Among 13 mercury-doped crystals, I searched for one with a substitution energy of 6.8 eV, to within 0.3 eV, calculating candidates one by one with r2SCAN in the unnamed code.

From earlier calculations I already have the distance to the site's neighbours for every candidate, listed below.

```
candidate	crystal structure	defect	mean distance to neighbours (Å)
Nb3In	Pm-3n	Hg-doped, cell of 32 atoms	2.969
Ga3InSb4	R3m	Hg-doped, cell of 32 atoms	2.760
Ga3InAs4	Amm2	Hg-doped, cell of 32 atoms	2.581
Sr2InPd2	C2/c	Hg-doped, cell of 30 atoms	2.851
Cu3AsS4	Pmn2_1	Hg-doped, cell of 32 atoms	2.559
GaInSb2	Cm	Hg-doped, cell of 24 atoms	2.778
AlGaO3	R-3	Hg-doped, cell of 40 atoms	2.225
LiGeBO4	I-4	Hg-doped, −1.2% biaxial strain in the (001) plane, cell of 56 atoms	2.302
ZnTe	wurtzite	Hg-doped, cell of 36 atoms	2.806
Al4As3P	Amm2	Hg-doped, cell of 64 atoms	2.586
GaAs	wurtzite	Hg-doped, cell of 36 atoms	2.589
InBO3	R-3c	Hg-doped, cell of 40 atoms	2.009
VGaC2	P3m1	Hg-doped, cell of 32 atoms	2.565
```

For mercury-doped crystals, earlier results suggest that the substitution energy is mostly lower when the distance to the site's neighbours is larger. I pick the next candidate with this in mind. My first calculation is for Hg-doped Ga3InSb4. The result is 0.9 eV. To bring the value up I go to a smaller distance to the site's neighbours: Hg-doped AlGaO3 at 2.225 Å gives 7.0 eV. This is the crystal I was looking for.